Here the search runs over 11 crystals that contain boron. The aim is a density of 12.08 g/cm³, within 0.40 g/cm³, and each candidate is calculated separately with PBE in VASP 6.6.1. Before any calculation, we have the mean atomic mass of each candidate, as listed below.

| candidate | structure | mean atomic mass (u) |
|---|---|---|
| B3C2 | R32 | 11.29 |
| Ta3BN3 | P4mm | 85.10 |
| RuB3 | Fm-3m | 33.38 |
| Sc3BP2 | P6/mmm | 34.60 |
| WSi2B2 | P4mm | 52.33 |
| Zr2BN3 | P-4m2 | 39.21 |
| B6I | P-3m1 | 27.39 |
| Ta3BN3 | Pm-3m | 85.10 |
| AlFe3B | Pm-3m | 41.07 |
| Zr2BN3 | P-3m1 | 39.21 |
| BaTl2B | P6_3/mmc | 139.22 |

Within crystals that contain boron, earlier results show a higher mean atomic mass mostly paired with a higher density, and this is what guides the choice here. For AlFe3B, the first candidate, the calculation gives a density of 6.31 g/cm³. Too low. Following the rule of thumb, we choose Ta3BN3 (P4mm), whose mean atomic mass of 85.10 u is higher, and find 11.96 g/cm³. This crystal satisfies the search, which ends here after two runs.